Which strain along [110] under uniaxial stress gives BaTiO3 (cubic perovskite) the minimum direct gap we want

So for BaTiO3 (cubic perovskite), we're looking for the strain along [110] under uniaxial stress where the minimum direct gap comes out at 2.14 eV, within 0.01 eV. The runs are r2SCAN, done in the unnamed plane-wave code. The choices are -2.4, -1.6, -0.8 and 0 %. Those are the only settings we can run.

Let's begin at −1.6 %. We get 2.19 eV. The value is too high. To see which way it moves, we need a second run. At −2.4 % it's 2.14 eV. That is inside the tolerance. We end the search after two runs.